The search covers 9 crystals of space group Cm and seeks a band gap of 0.55 eV, within 0.10 eV. Each step is one PBEsol calculation in VASP 6.6.1.

Each candidate's formation energy, as found in earlier calculations, is given in the table.

```
candidate,formation energy (eV/atom)
Sc2Al3Ga2N7,-1.1665
ZrHf3Si4C8,-0.0741
ScGa2In3P6,-0.3441
Al5In3As8,-0.3328
HfCrCN,-0.8568
Ti3Si3C5,-0.0884
LaLuTaAsO8,-2.7635
Ta3AsP2,-0.8760
ZrSnPb2O6,-2.0402
```

For crystals of space group Cm, a higher formation energy has mostly gone with a smaller band gap in earlier results, and the choice follows this.

1. Starting with ScGa2In3P6, the calculation gives 0.95 eV.
2. The result is above the target. A higher formation energy is needed, so ZrHf3Si4C8 (-0.0741 eV/atom) comes next and gives 0.55 eV.

This matches the target of 0.55 eV, so this crystal is the one sought. The search ends after two runs.